For Mn6Ga2CN (P4/mmm), the strain along [001] under uniaxial stress that gives a mean nearest-neighbour distance of 2.0396 Å, within 0.0007 Å, is sought with PET-OMat-S calculations in UPET. The search is limited to runs at -2.25, -1.5, -0.75 and 0 %.

A first calculation at 0 % yields 2.0436 Å.

Because stretching a crystal usually moves its atoms apart, a value that is too high points to -1.5 %. That setting gives 2.0341 Å.

A straight line through the last two runs reaches the target at about -0.63 %. The nearest available setting, -0.75 %, gives 2.0394 Å.

The result lies within tolerance, and the search is complete after three runs.